Target band gap: a search across crystals that contain nitrogen

Among 10 crystals that contain nitrogen, I searched for one whose band gap equals 4.211 eV to within 0.100 eV, using revTPSS calculations in VASP, one candidate at a time. The crystal structures had been relaxed with PBEsol before these calculations.

The following table lists the mean atomic mass of each candidate, which was known before the search.

| candidate | mean atomic mass (u) |
|---|---|
| Ge3N4 (I-43d) | 39.1 |
| Si3Ge3N8 (P-6) | 29.6 |
| VMoN2 (P-3m1) | 43.7 |
| InN (zinc blende) | 64.4 |
| TiCrCN (Cm) | 31.5 |
| InAlN2 (P-4m2) | 42.5 |
| WMoN2 (P-3m1) | 77.0 |
| Ag4BN2Cl (P4/mmm) | 63.2 |
| KCSN (Pbcm) | 24.3 |
| VCrCN (Cm) | 32.2 |

I picked the next candidate using a trend seen in earlier results for crystals that contain nitrogen, where those with a higher mean atomic mass mostly have a smaller band gap. The band gap of InAlN2, the first candidate, is 1.045 eV. The value is below the target. Moving to a lower mean atomic mass, I calculated KCSN, whose mean atomic mass is 24.3 u, and found 4.185 eV. With this result, the crystal meets the target value 4.211 eV, and no further candidates were needed.